Here, 12 crystals of space group Pm that contain arsenic are candidates for a bulk modulus of 50 GPa, with a tolerance of 1 GPa. Their bulk moduli are calculated singly with PET-MAD-S 1.6, run in UPET, until one fits. Each candidate's formation energy is known from earlier work of this kind and is shown in the following table.

```
candidate       formation energy (eV/atom)
In6Sb3As2P                           -0.28
Al2In2Sb2AsP                         -0.31
Ag6AsPSe8                            -0.14
Ga2In2SbAs2P                         -0.33
Al2GaIn3As4P2                        -0.46
Al2GaIn5Sb2As6                       -0.35
GaIn5Sb3As3                          -0.28
TaNbAsP                              -0.89
Zr2SbAs3S12                          -0.59
Al6Sb2AsP3                           -0.50
Al2In8Sb3AsP6                        -0.31
In2AsP                               -0.38
```

Among crystals of space group Pm that contain arsenic, previous calculations indicate that a higher formation energy usually goes with a lower bulk modulus. This trend informs which candidate to examine next.

Beginning with Al2In8Sb3AsP6, the bulk modulus is found to be 58 GPa. The result exceeds the target, and the search turns to a higher formation energy. The choice is GaIn5Sb3As3, at -0.28 eV/atom, which yields 50 GPa. The result identifies this crystal as the one sought, which concludes the search.